The goal is an electron affinity of 2.02 eV, within 0.07 eV. There are 10 films with (100) faces to choose from, and each is calculated with PW91 in SIESTA 5.4.2 only when needed. The crystal structures were relaxed beforehand with PBEsol, a different method from the one used for these values. Before starting, look at the band gap of the candidates, which earlier calculations provide:

| candidate | crystal structure | film | band gap (eV) |
|---|---|---|---|
| ZrO2(100) | Pca2_1 | 10.5 Å | 3.514 |
| SrZrO3(100) | Pnma | 11.6 Å | 3.583 |
| Sc3Ga2N5(100) | C2/m | 9.0 Å | 0.893 |
| YAlO3(100) | Pnma | 8.0 Å | 3.557 |
| GaIn4Sb5(100) | Imm2 | 9.1 Å | 0.793 |
| In3SbAs2(100) | I-4m2 | 8.9 Å | 0.784 |
| YSc2InN4(100) | I-4m2 | 11.6 Å | 1.000 |
| Ga3SbAs2(100) | C2 | 18.5 Å | 0.686 |
| Si3GeSn2(100) | I-4m2 | 6.2 Å, H-capped | 1.098 |
| HfO2(100) | – | 7 Å, O at the surface | 3.734 |

In earlier results for films with (100) faces, crystals with a larger band gap mostly show a smaller electron affinity. That is the rule used here to select candidates.

First, Sc3Ga2N5(100) is calculated, giving 3.17 eV. Since the result is too high, we pick a crystal with a larger band gap, namely ZrO2(100) (3.514 eV), and get 3.69 eV. Moving to ZrO2(100) took the value away from the target. Since band gap does not tell the whole story, the search continues. With the value above the target, HfO2(100) is chosen for its larger band gap of 3.734 eV. It yields 1.97 eV. This crystal matches the target of 2.02 eV within the tolerance, so it is the one we were looking for.